A worked search: the ionisation energy of films that contain lithium

In this example we had 8 films that contain lithium and wanted to find one with an ionisation energy of 6.006 eV, within 0.070 eV. We calculated the ionisation energy with PBEsol in VASP, one candidate at a time. Before these calculations, the crystal structures had been relaxed with PBE. We began by looking up the band gap of each candidate, which earlier calculations had already provided. These values are collected here.

```json
[
  {"candidate": "LiBC5(010)", "crystal structure": "Amm2", "film": "11.5 Å", "band gap (eV)": 0.2},
  {"candidate": "Li2PdO2(010)", "crystal structure": "Immm", "film": "3.8 Å", "band gap (eV)": 1.2},
  {"candidate": "LiSiNO(100)", "crystal structure": "Pca2_1", "film": "7.9 Å", "band gap (eV)": 3.5},
  {"candidate": "LiP5(100)", "crystal structure": "Pna2_1", "film": "5.3 Å", "band gap (eV)": 0.6},
  {"candidate": "LiPbIO(010)", "crystal structure": "C2/m", "film": "10.1 Å", "band gap (eV)": 2.6},
  {"candidate": "Na2LiGaAs2(110)", "crystal structure": "Cmce", "film": "13.9 Å", "band gap (eV)": 0.7},
  {"candidate": "Li3PSe2S2(110)", "crystal structure": "Fmm2", "film": "14.4 Å", "band gap (eV)": 2.1},
  {"candidate": "Li6TeO6(10-11)", "crystal structure": "R-3", "film": "10.0 Å", "band gap (eV)": 2.7}
]
```

From earlier results we knew that, for films that contain lithium, the ionisation energy mostly rose with the band gap. So when we needed a higher ionisation energy, we looked at candidates with a larger band gap. We began with Na2LiGaAs2(110) and obtained an ionisation energy of 4.156 eV. The last value was too low, so we looked for a larger band gap. With 3.5 eV, LiSiNO(100) fit, and it gave 6.038 eV. That was close enough, and we had found the crystal we were after.